## Which of the films with (111) faces has the work function we want?

We search 14 films with (111) faces for one with a work function of 4.17 eV, allowing 0.06 eV either way. Each candidate is calculated on its own, with PBEsol in GPAW 26.7.0.

Each candidate's mean nearest-neighbour distance is known from earlier calculations, as shown in this table:

| candidate | crystal structure | film | mean nearest-neighbour distance (Å) |
|---|---|---|---|
| Fe3Ge(111) | Cu3Au type | 8.3 Å | 2.4968 |
| Sc3In(111) | Cu3Au type | 7.7 Å | 3.1123 |
| Co3Mo(111) | Cu3Au type | 8.2 Å | 2.4136 |
| SrBi3(111) | Cu3Au type | 5.8 Å | 3.3313 |
| Mn3Ge(111) | Cu3Au type | 6.2 Å | 2.4783 |
| Co(111) | – | 8 Å, Co at the surface | 2.4030 |
| Ag(111) | – | 9 Å, Ag at the surface | 2.8477 |
| Rb2SbCl6(111) | Fm-3m | 17.5 Å | 2.7271 |
| Sn(111) | fcc | 16.4 Å | 3.2741 |
| Pd(111) | fcc | 8.9 Å | 2.7370 |
| Ni(111) | fcc | 8.0 Å | 2.4309 |
| Al3Co(111) | Cu3Au type | 6.5 Å | 2.5822 |
| CoSi2(111) | fluorite | 12.3 Å | 2.2880 |
| LuGa3(111) | Cu3Au type | 12.0 Å | 2.8646 |

We can use a trend seen in earlier results for films with (111) faces. Those with a larger mean nearest-neighbour distance mostly have a smaller work function, which tells us where to look.

The first candidate is Ni(111), which gives 5.24 eV. Too high. So we look for a larger mean nearest-neighbour distance and choose Sc3In(111), at 3.1123 Å. Its result is 3.81 eV. A straight line through the last two results puts the target at a mean nearest-neighbour distance of about 2.9408 Å. Of the crystals left, LuGa3(111) comes nearest, with 2.8646 Å, and it gives 4.16 eV. This crystal meets the target of 4.17 eV, so no more candidates need to be checked. In total the search took three runs.